### Matching a required band gap within crystals that contain germanium

Which of 12 crystals that contain germanium has a band gap of 2.803 eV, to within 0.200 eV? Each candidate is calculated in turn with GLLB-SC in GPAW. The geometries come from an earlier relaxation with r2SCAN. For each candidate, the mean atomic mass is known in advance:

```
candidate      structure  mean atomic mass (u)
MgGe2SnN4             Cm                    43
GeSe2              I-42d                    77
ZrZn4SiGeSnN8         P1                    43
SiGe                  Cm                    50
Si2GeSnO8             P3                    31
Hf2GeN4             Imma                    69
SiGe3O8               C2                    31
Si2GeSnO8             C2                    31
Zr3Ge3N8              C2                    43
Ba2GeTeSe2S           Pm                    95
Si2GeSn3N8            Pm                    43
CaGeN2              R-3m                    35
```

In earlier results for crystals that contain germanium, those with a higher mean atomic mass have mostly had a smaller band gap. This trend, which holds for crystals that contain germanium, is used to guide the choice. The search starts with Si2GeSnO8 (C2), which gives 6.593 eV. Too high, so GeSe2 is chosen next for its higher mean atomic mass of 77 u. Its result is 2.803 eV. With this result the crystal sought has been found, and the search ends.